The aim of this part was to find the biaxial strain in the (10-10) plane at which the volume per atom of La2O3 (P-3m1) reached 16.203 Å³, within 0.030 Å³. To answer this, calculations were run with r2SCAN+D4 in the unnamed code. Because runs were possible at -2.4, -1.2, 0, +1.2 and +2.4 % only, the search was restricted to this set of settings.

At 0 %, the first calculation gave 16.297 Å³. At this point the value was too high. From physics, stretching a crystal usually gives it more volume. Following this, -2.4 % was run next and gave 15.975 Å³. The last two runs, joined by a straight line, pointed to about -0.7 %. Since the nearest available setting was -1.2 %, the run was made there. It gave 16.131 Å³. The results for -1.2 % and 0 %, two neighbouring settings, bracketed 16.203 Å³, but neither was close enough. The search therefore ended without a match. -1.2 % was the closest, giving 16.131 Å³, and a straight line between the two points crossed the target near -0.7 %.

The table below gives every run that was made, in the order in which it was done.

| strain (%) | volume per atom (Å³) |
|---|---|
| 0 | 16.297 |
| -2.4 | 15.975 |
| -1.2 | 16.131 |